# Which biaxial strain in the (001) plane brings Cu2ZnSnS4 (I-4) to the target minimum direct gap?

At which biaxial strain in the (001) plane does the minimum direct gap of Cu2ZnSnS4 (I-4) come to 0.440 eV, within 0.010 eV? We answer this with r2SCAN calculations in the unnamed code. The settings we can compute are limited to 0, +1.2, +2.4 and +3.6 %.

Our first run is at 0 % and gives 0.474 eV.

A first run at the outermost setting gave a value that was too high. The only way to go from there is toward the other end, so we tried +1.2 % next and got 0.418 eV.

The target of 0.440 eV lies between the results for 0 % and +1.2 %, which are neighbouring settings, but neither is within the tolerance. The closer one is +1.2 %, with 0.418 eV. A straight line between the two results reaches the target at about +0.7 %.